# Finding a crystal of a chosen volume per atom among crystals of two elements

Which of 15 crystals of two elements has a volume per atom of 34.8 Å³, within 1.0 Å³? Candidates are calculated one after another with PET-OMAD-S, run in UPET.

Listed below is the mean atomic mass of each candidate, known beforehand.

```
candidate	structure	mean atomic mass (u)
Si2Sn	P-3m1	58
KBi2	cubic Laves	152
Mg3Al	P6_3/mmc	25
Ga4C3	R-3m	45
Si2C	P3m1	23
Si3N4	P31c	20
Ga3Ni5	Cmmm	63
NbMo4	R-3m	95
W3H8	Cmmm	51
Ba2Bi	I4/mmm	161
AlIn	Cmmm	71
Zr2Cd	I4/mmm	98
BaC2	R-3m	54
MgZn2	P6_3/mmc	52
SiGe7	Cm	67
```

The choice was guided by earlier results for crystals of two elements: where the mean atomic mass is higher, the volume per atom is mostly larger as well. For Zr2Cd, taken first, the volume per atom is 21.3 Å³. To bring the result up, Ba2Bi is calculated next, with a higher mean atomic mass of 161 u. It gives 43.2 Å³. The last two results, joined by a straight line, point to a mean atomic mass of about 137 u. Nearest among those left is KBi2 (152 u), which gives 35.1 Å³. The crystal sought has been found.